Among 10 crystals of three elements, a crystal with a density of 4.37 g/cm³ within 0.30 g/cm³ is sought. The candidates are calculated one after another with PBE in VASP.

Known values of the mean atomic mass for the candidates are collected in the following table.

```
candidate,mean atomic mass (u)
LiFeCl4 (Cmmm),34.10
TaCo6W (P-6m2),89.80
MgSbF5 (P2_1/c),34.44
Be3BiP (Pmm2),53.40
TiCrC (P3m1),37.29
Si5SnC6 (P31m),27.60
PtW3Si5 (Imm2),98.56
Mg3SnO4 (Cmmm),31.95
Zr3TiO8 (P-43m),37.46
Li3Ag2F5 (Immm),33.16
```

Among crystals of three elements, a higher mean atomic mass has been found in earlier results to go mostly with a higher density, and the selection was guided accordingly.

The search is begun with PtW3Si5, giving 11.52 g/cm³.

The result lies above the target. Accordingly, Zr3TiO8, whose mean atomic mass of 37.46 u is lower, is calculated next and gives 5.59 g/cm³.

To lower the result, a crystal with a lower mean atomic mass is selected: Si5SnC6 (27.60 u). Its calculation yields 4.05 g/cm³.

Linear estimation based on the previous two results points to a mean atomic mass of about 29.65 u. Accordingly, Mg3SnO4, with 31.95 u, is calculated next, giving 4.57 g/cm³.

This crystal is therefore the one that was sought, and the search was concluded after four runs.